The aim is to find the strain along [001] under uniaxial stress at which the volume per atom of HfCl4 (P2/c) reaches 27.316 Å³, within 0.010 Å³. Calculations with PBE+D3(BJ) in VASP answer this. The available runs cover the settings -1, -0.5, 0, +0.5 and +1 %. No other setting can be run.

Starting at -1 %, the calculation returns 27.155 Å³.

It is known that stretching a crystal usually gives it more volume. With the current value too low, this fixes the side on which the next setting lies. The run at 0 % gave 27.276 Å³.

A linear estimate puts the target at roughly +0.33 %. The nearest setting, +0.5 %, gives 27.340 Å³.

No available setting gives a result within the tolerance. The target of 27.316 Å³ is bracketed by the neighbouring settings 0 % and +0.5 %. Of these, +0.5 % comes closest, with 27.340 Å³. A straight line through the two results meets the target at roughly +0.31 %.

The runs described above are summarised below in chronological order.

```
strain (%)	volume per atom (Å³)
-1	27.155
0	27.276
0.5	27.340
```